Target: a volume per atom of 10.420 Å³ for GeSnO4 (Pnc2), within 0.030 Å³. Parameter: biaxial strain in the (001) plane. Method: PBEsol in VASP 6.6.1. Settings other than -3, -1.5, 0, +1.5 and +3 % cannot be run.

A first calculation at 0 % yields 10.596 Å³. Given that the present value is too high and that stretching a crystal usually gives it more volume, the appropriate next setting is −1.5 %. It gives 10.439 Å³. The deviation from the target is within the tolerance, which ends the search.